At which biaxial strain in the (001) plane does the minimum direct gap of GaAs (zinc blende) reach 0.48 eV, within 0.01 eV? We answer this with PW91 calculations in ABINIT 10.8.3. The crystal structures were relaxed beforehand with PBEsol. Only the settings -3, -2, -1 and 0 % are available for runs.

The search begins at 0 %, with a result of 0.43 eV. -2 % is tried next and gives 0.51 eV. It was the only direction left, because the first run used an extreme setting and its value was too low.

A straight line through the last two runs reaches the target at about -1.2 %. The nearest available setting is -1 %, which gives 0.48 eV. This matches the target of 0.48 eV within tolerance. The search stops after three runs.